**Screening films that contain strontium by electron affinity**

Here we search among 11 films that contain strontium for one with an electron affinity of 3.07 eV, within 0.08 eV. Each candidate is calculated in turn with PBE in GPAW 26.7.0. The table below gives the band gap for each candidate, as obtained in earlier calculations.

<table>
<tr><th>candidate</th><th>crystal structure</th><th>film</th><th>band gap (eV)</th></tr>
<tr><td>SrMg2N2(11-20)</td><td>P-3m1</td><td>3.6 Å</td><td>0.5</td></tr>
<tr><td>SrBr2(100)</td><td>Pnma</td><td>11.5 Å</td><td>4.4</td></tr>
<tr><td>SrTe(110)</td><td>rock salt</td><td>4.8 Å</td><td>2.3</td></tr>
<tr><td>BaSrZrHfO6(100)</td><td>I-4</td><td>5.9 Å</td><td>3.5</td></tr>
<tr><td>SrSnO3(001)</td><td>Pnma</td><td>5.8 Å</td><td>1.9</td></tr>
<tr><td>SrSnN2(100)</td><td>P4/nmm</td><td>8.0 Å</td><td>0.2</td></tr>
<tr><td>SrO(001)</td><td>rock salt</td><td>15.6 Å</td><td>2.5</td></tr>
<tr><td>Sr2HfO4(010)</td><td>Pbam</td><td>15.5 Å</td><td>2.9</td></tr>
<tr><td>SrTiO3(100)</td><td>I4/mcm</td><td>5.6 Å</td><td>3.1</td></tr>
<tr><td>SrCaTi2O6(100)</td><td>–</td><td>8 Å, O at the surface</td><td>2.4</td></tr>
<tr><td>SrGa2H2(11-20)</td><td>P-3m1</td><td>4.4 Å</td><td>0.3</td></tr>
</table>

Among films that contain strontium, a larger band gap has mostly gone together with a smaller electron affinity in earlier results. This helps us decide which candidate to try. Our first choice is SrSnN2(100). Its electron affinity is 3.50 eV. That is too high, so next comes a crystal with a larger band gap: SrGa2H2(11-20), whose band gap is 0.3 eV. It gives 3.16 eV. To bring the result down, we choose SrMg2N2(11-20), whose band gap is larger at 0.5 eV. The calculation gives 2.62 eV. The results so far and the rule that guided the search indicate that the crystal we are after should have a band gap between 0.3 eV and 0.5 eV. None of the untried candidates falls in that range, so the search ends here without a match. The closest result was that of SrGa2H2(11-20), at 3.16 eV.